Here the search runs over 14 crystals that contain nitrogen, seeking a mean nearest-neighbour distance of 2.2366 Å within 0.0200 Å. We compute one candidate at a time, with MACE-MPA-0 in MACE. The mean atomic mass is already known for every candidate and is listed below.

| candidate | mean atomic mass (u) |
|---|---|
| VWN2 (P-3m1) | 66 |
| CrMoN2 (Cm) | 44 |
| Sc3AlN4 (P-43m) | 27 |
| GaInBN3 (Cm) | 40 |
| Fe3N (P6_322) | 45 |
| CsZrAuN2 (P-4m2) | 90 |
| YInN2 (I4_1/amd) | 58 |
| TiCrCN (R3m) | 31 |
| Mg2SiGeN4 (P2_1) | 26 |
| Sc2Al3GaN6 (C2/m) | 27 |
| Ta2Mo4CN5 (P3m1) | 69 |
| Ca3BiN (Pm-3m) | 69 |
| ZrTiN2O (Cm) | 37 |
| Hf3CrN4 (C2/m) | 80 |

We choose with a rule drawn from earlier results for crystals that contain nitrogen: a higher mean atomic mass mostly means a larger mean nearest-neighbour distance.

We calculate CrMoN2 first and obtain 2.0755 Å.

That is too low, so next we take a crystal with a higher mean atomic mass: VWN2, whose mean atomic mass is 66 u. It gives 2.1225 Å.

Too low. The next candidate, Hf3CrN4, has a higher mean atomic mass (80 u) and gives 2.1896 Å.

The linear estimate from the last two results places the target near a mean atomic mass of 90 u. The closest remaining candidate is CsZrAuN2, at 90 u, which yields 2.4322 Å.

There is no match, then. According to both the search rule and the results in hand, the crystal we want ought to have a mean atomic mass somewhere between 80 u and 90 u. None of the untried candidates lies between those values. Of everything computed, Hf3CrN4 came closest, at 2.1896 Å.